The question here is which of 14 crystals that contain zinc has an effective electron mass of 0.293 mₑ, within 0.008 mₑ. The effective electron mass is calculated with PBE in VASP 6.6.1, one candidate at a time. The structures used here are not relaxed with the same method. They were relaxed earlier with PBEsol.

We already have the band gap of every candidate from earlier calculations. These values are:

```
candidate     structure  band gap (eV)
MgZnCdO3           P3m1            0.6
ZnCdSiO4           Imma            1.7
Mg5Zn2O7           C2/m            2.8
Zn2Cd3Se2S3         R3m            1.2
Zn6SeS5            P3m1            1.7
Zn2CdHgTe4         P3m1            0.4
ZnCdSi2O6            R3            3.1
Zn2SeS            P-4m2            1.7
MgZnS2             P3m1            2.5
SrZnNF           P4/nmm            1.4
MgZnGe2O6            Cm            0.4
MgSc4ZnO8         F-43m            3.6
MgZnGe2O6            R3            3.0
ZrZn2Cu4GeS8       Amm2            0.6
```

For crystals that contain zinc, earlier results suggest that a larger band gap usually comes with a larger effective electron mass, and the search follows this.

The search begins with MgSc4ZnO8, and the result is 0.574 mₑ. Since the result exceeds the target, the next choice is SrZnNF, whose band gap of 1.4 eV is smaller. It yields 0.298 mₑ. That matches the target of 0.293 mₑ, so this crystal is the one sought.